## Finding a wanted Debye temperature within crystals that contain magnesium

Which of 8 crystals that contain magnesium has a Debye temperature of 268.59 K, within 20.00 K? To answer this, PBE+D3(BJ) calculations in CP2K were run for one candidate at a time. For reference, the candidates' volumes per atom from earlier calculations were as follows.

| candidate | structure | volume per atom (Å³) |
|---|---|---|
| MgAuSn | half-Heusler | 22.466 |
| Mg4ZnSe5 | I4/m | 20.215 |
| LiMgSn | half-Heusler | 21.586 |
| MgGeO3 | R-3 | 10.092 |
| MgSnO3 | R-3 | 11.736 |
| Mg4ZnO5 | I4/m | 9.695 |
| MgAlSe2I | P2/m | 27.212 |
| MgCuSn | half-Heusler | 19.913 |

For crystals that contain magnesium, earlier results indicated that the Debye temperature was mostly lower when the volume per atom was larger. Candidates were picked on that basis.

For MgAlSe2I, the first candidate, the result was 215.06 K. Since the value fell short of the target, MgAuSn was chosen for its smaller volume per atom of 22.466 Å³. Its result was 197.13 K. MgAuSn did not follow the rule of thumb: its result moved away from the target. Factors besides the volume per atom played a part, and further candidates were calculated. Since the value fell short of the target, Mg4ZnSe5 was chosen for its smaller volume per atom of 20.215 Å³. Its result was 390.63 K. Linear estimate of the volume per atom at the target: about 21.635 Å³. Nearest remaining candidate: LiMgSn (21.586 Å³). Result: 277.35 K. It matched 268.59 K within the tolerance, which identified it as the crystal looked for. The search took four runs.